Our target is an ionisation energy of 5.5 eV, with a tolerance of 0.1 eV, somewhere among 8 films that contain zinc. We calculate the candidates one by one with HSE06@PBE in GPAW. Before these calculations, the structures had been relaxed with PBEsol.

The following table gives the band gap for each candidate, as obtained in earlier calculations.

```
candidate           crystal structure                     film  band gap (eV)
SrZnCdAs2(11-20)                 P3m1                    6.5 Å          1.000
ZnCdSe2(11-20)                    R3m                    8.3 Å          2.473
ZnCdHgTe3(100)                   Imm2                    4.5 Å          2.332
ZnCd3HgTe5(010)                    Cm                    4.5 Å          2.569
MgZn2O3(001)                     Immm                   18.0 Å          2.632
ZnSe(10-10)                  wurtzite                   10.4 Å          2.737
Ta2ZnO6(001)                       C2                   17.5 Å          5.632
Mg10Zn3Sn2O15(100)                  –  13 Å, Sn at the surface          2.461
```

In earlier results for films that contain zinc, the ionisation energy has mostly been higher where the band gap is larger, so the band gap serves as a guide for picking candidates.

For the first candidate, ZnCd3HgTe5(010), the calculation gives 5.7 eV. The target lies below this result, so the search continues with ZnCdHgTe3(100), which has a smaller band gap of 2.332 eV. It yields 5.5 eV. Its result is within the tolerance, so the search stops here with this crystal as the answer.